Selecting among films with (110) faces that contain oxygen by electron affinity

For 11 films with (110) faces that contain oxygen, the electron affinity is calculated with LDA in GPAW, candidate by candidate, until one reaches 3.986 eV within 0.080 eV. Before these calculations, all structures had been relaxed with PBEsol.

Earlier calculations give the band gap of each candidate, listed below.

| candidate | crystal structure | film | band gap (eV) |
|---|---|---|---|
| ZrSiO4(110) | – | 9 Å, O at the surface | 4.22 |
| K2HgO2(110) | I4/mmm | 8.3 Å | 2.20 |
| Cd2As2O7(110) | C2/m | 16.4 Å | 1.71 |
| CdO(110) | zinc blende | 10.7 Å | 0.40 |
| ZnBeO2(110) | I-42d | 7.5 Å | 2.69 |
| TiO2(110) | I4_1/amd | 10.7 Å | 2.26 |
| MgWO4(110) | I4_1/amd | 9.5 Å | 3.71 |
| ZrSiSeO3(110) | – | 9 Å, Se at the surface | 1.17 |
| SnO2(110) | rutile | 16.8 Å | 0.53 |
| Ta2O5(110) | Cmmm | 11.1 Å | 2.33 |
| Zn2SeO(110) | – | 8 Å, O at the surface | 0.46 |

In films with (110) faces that contain oxygen, the electron affinity is mostly smaller when the band gap is larger, as earlier results show. The search uses this trend to pick candidates.

The first candidate is Cd2As2O7(110), with an electron affinity of 5.827 eV. To lower the result, the search moves to a larger band gap, choosing MgWO4(110) (3.71 eV). Its result is 3.876 eV. The result lies below the target. Next is ZnBeO2(110), whose band gap of 2.69 eV is smaller, and the calculation gives 3.972 eV. The value meets the target 3.986 eV within the tolerance, so this crystal is the result of the search.